### Finding a target elastic constant C12 among crystals of space group Pn-3m

The goal is an elastic constant C12 of 46.19 GPa, with a tolerance of 2.00 GPa. We go through 12 crystals of space group Pn-3m one at a time and calculate the elastic constant C12 with PET-OMAD-S in UPET 0.3.1. Earlier calculations provide the following values of the volume per atom for the candidates.

```
candidate  volume per atom (Å³)
Cu2O                      12.57
Na2O                      20.79
Hg3As2                    26.46
Ag2O                      17.42
Ag2Se                     29.21
In2O                      21.44
Au2Se                     27.69
Na2Se                     40.43
Cd3Sb2                    30.03
Cu2S                      19.28
Cu2Se                     22.62
Mg3Bi2                    30.96
```

Among crystals of space group Pn-3m, a larger volume per atom mostly goes with a lower elastic constant C12, according to earlier results. The search uses this to choose among the candidates. A calculation on Ag2O opens the search and returns 86.67 GPa. Too high, so we turn to Au2Se, whose volume per atom of 27.69 Å³ is larger. It gives 67.79 GPa. We next calculate Na2Se, whose volume per atom of 40.43 Å³ lies nearest to the estimate of about 39.44 Å³ from a straight line through the last two results. It gives 10.61 GPa. Joining the last two results by a straight line gives a volume per atom of roughly 32.50 Å³. We take Mg3Bi2 (30.96 Å³), the nearest candidate left, and obtain 25.98 GPa. Since the value is too low, the next choice is Ag2Se, with a smaller volume per atom of 29.21 Å³. The calculation returns 47.31 GPa. That identifies the crystal in question, which ends the search after five runs.